A search over crystals that contain oxygen for a given volume per atom

We search 9 crystals that contain oxygen for one whose volume per atom equals 19.2 Å³ within 0.2 Å³. Each candidate requires a calculation with CHGNet 0.3.0, carried out in the chgnet package.

The candidates and their known mean atomic mass are as follows.

| candidate | structure | mean atomic mass (u) |
|---|---|---|
| WSnO5 | I4mm | 54.6 |
| K2La2Zr3O10 | I4/mmm | 46.5 |
| Sr2ZrTiO6 | Amm2 | 41.0 |
| In2CuGeO6 | P-6m2 | 46.2 |
| CrWO6 | Fm-3m | 41.5 |
| LaAl2SbO6 | R32 | 41.1 |
| NaLaO2 | I4_1/amd | 48.5 |
| CdO | wurtzite | 64.2 |
| BaHfAl2O6 | P4/mmm | 46.6 |

The choice is guided by earlier results for crystals that contain oxygen, which show that those with a higher mean atomic mass mostly have a larger volume per atom. We begin with NaLaO2, which gives 16.6 Å³. The value is below the target, which points to a higher mean atomic mass. Accordingly, WSnO5 (mean atomic mass 54.6 u) is calculated and gives 19.1 Å³. This crystal is therefore the one that was sought, and the search ends here.